Target: a mean nearest-neighbour distance of 2.136 Å, within 0.030 Å. Candidates: 13 crystals of space group Pnma. Method: HSE06 in the unnamed code, one candidate per run.

Candidates and their known mean atomic masses:

| candidate | mean atomic mass (u) |
|---|---|
| NiSi | 43 |
| HfO2 | 70 |
| AgSbS | 87 |
| BaCaPb4 | 168 |
| IrGe | 132 |
| LaLuO3 | 72 |
| ZrRuSi | 73 |
| Al2Os | 81 |
| YScO3 | 36 |
| Li2O | 10 |
| TiSi | 38 |
| CsGeBr3 | 89 |
| MoAs | 85 |

The selection uses a trend from earlier results for crystals of space group Pnma: where the mean atomic mass is higher, the mean nearest-neighbour distance is mostly larger.

First run: CsGeBr3, with a mean nearest-neighbour distance of 2.904 Å.

The result exceeds the target. The next candidate has a lower mean atomic mass: YScO3 (36 u), which gives 2.113 Å.

This crystal is the one sought, and the search ends.